The aim is to identify, among 14 crystals of three elements, a crystal whose maximum lasting d-shell moment is 1.80 μB to within 0.10 μB. Candidates are calculated one after another with PBEsol+DMFT using w2dynamics. The crystal structures were relaxed beforehand with HSE06. DMFT describes the paramagnet at 600 K. The maximum instantaneous d-shell moment of each candidate is known from earlier calculations and is listed below.

| candidate | structure | max. instantaneous moment of a d shell (μB) |
|---|---|---|
| SrMnF6 | Fm-3m | 3.093 |
| AlGaRu | Fdd2 | 1.427 |
| MgNiO3 | R-3 | 1.174 |
| TiNiGe | half-Heusler | 1.606 |
| TiPtGe | half-Heusler | 1.574 |
| SrNiO3 | P6_3mc | 1.175 |
| LaNbS4 | C2/c | 1.630 |
| MgVO2 | C2/m | 2.963 |
| LiNbO3 | R3c | 1.360 |
| Ag2MoO4 | spinel | 1.568 |
| Y2NiO4 | I4/mmm | 1.860 |
| BaNiO2 | Cmcm | 1.875 |
| BaMnF6 | Fm-3m | 3.103 |
| CoSnO3 | R-3 | 2.909 |

Among crystals of three elements, a larger maximum instantaneous d-shell moment has mostly gone with a larger maximum lasting d-shell moment in earlier results, and the search uses this as a guide.

The first calculation, for MgNiO3, yields 0.02 μB. Since the result is below target, BaNiO2 is chosen for its larger maximum instantaneous d-shell moment of 1.875 μB. It gives 1.79 μB. This crystal is the one that was sought, and the search ends here.